Searching crystals of three elements for a target effective hole mass

Among 11 crystals of three elements, which reaches an effective hole mass of 0.206 mₑ to within 0.020 mₑ? Calculations with CP2K at the LDA level, one crystal at a time, decide it. Structures were relaxed beforehand with r2SCAN. From earlier calculations, the candidates have the following band gaps:

| candidate | structure | band gap (eV) |
|---|---|---|
| Cd5SeS4 | Imm2 | 0.578 |
| TiSnO3 | Amm2 | 1.319 |
| Al6As5P | Cm | 1.491 |
| Y7AlN8 | Cm | 1.058 |
| Si4Ge5Sn | Cm | 0.306 |
| ScIn2N3 | P3m1 | 0.682 |
| Ga5B2N7 | R3m | 2.489 |
| Sc5InN6 | P-6m2 | 1.008 |
| Al2BN3 | P6_3mc | 4.373 |
| Al5InP6 | P3m1 | 1.288 |
| Al2BN3 | P3m1 | 4.403 |

The choice is guided by earlier results for crystals of three elements: where the band gap is larger, the effective hole mass is mostly larger. The first candidate is Al2BN3 (P3m1), with an effective hole mass of 0.832 mₑ. Too high. Next is Si4Ge5Sn, with the smaller band gap of 0.306 eV, giving 0.120 mₑ. From a straight line through the last two points, the band gap should be near 0.801 eV. We choose ScIn2N3, with 0.682 eV, and obtain 0.417 mₑ. A linear estimate from the last two results points to a band gap near 0.415 eV, so we take Cd5SeS4 (0.578 eV), the nearest remaining, and get 0.210 mₑ. That matches 0.206 mₑ within tolerance, and this crystal is the one looked for, found after four runs.